**Finding the biaxial strain in the (001) plane that gives LuH2 (fluorite) the wanted mean nearest-neighbour distance**

I need the biaxial strain in the (001) plane at which LuH2 (fluorite) has a mean nearest-neighbour distance of 2.142 Å, with a tolerance of 0.001 Å. To find it I ran PBEsol calculations in VASP at several settings. Runs are available only at -3, -2, -1 and 0 %.

The first run, at 0 %, gives 2.149 Å.

The value so far is too high. Since stretching a crystal usually moves its atoms apart, I moved to -2 %, which gave 2.135 Å.

From the last two runs, a linear estimate points to about -1.0 %, so I chose -1 % as the nearest available setting. It gives 2.142 Å.

With 2.142 Å at -1 %, the target of 2.142 Å is met.